We search 9 crystals of space group P2_1 for one whose formation energy equals -2.5768 eV/atom within 0.1000 eV/atom. Each candidate requires a calculation with SevenNet-l3i5, carried out in SevenNet.

The mean nearest-neighbour distance of each candidate is known from earlier calculations and is listed in the following table.

\begin{tabular}{lr}
\hline
candidate & mean nearest-neighbour distance (Å) \\
\hline
FeCoSn2 & 2.6376 \\
Ni2AsPS2 & 2.2623 \\
TiSiN2O & 1.7206 \\
NbAlO4 & 1.9246 \\
FeCoGe2 & 2.3502 \\
Ru2BSb & 2.2809 \\
Co2SiGe & 2.3417 \\
FeCoSi2 & 2.3007 \\
ZrHfO4 & 2.0987 \\
\hline
\end{tabular}

Among crystals of space group P2_1, a larger mean nearest-neighbour distance has mostly been found together with a higher formation energy in earlier results. The search makes use of this.

The first candidate is Co2SiGe, and its formation energy comes out as -0.4241 eV/atom. Since the value lies above the target, NbAlO4 follows, with its smaller mean nearest-neighbour distance of 1.9246 Å. It yields -2.6233 eV/atom. With this value the target of -2.5768 eV/atom is met within the tolerance, and this crystal is taken as the one sought.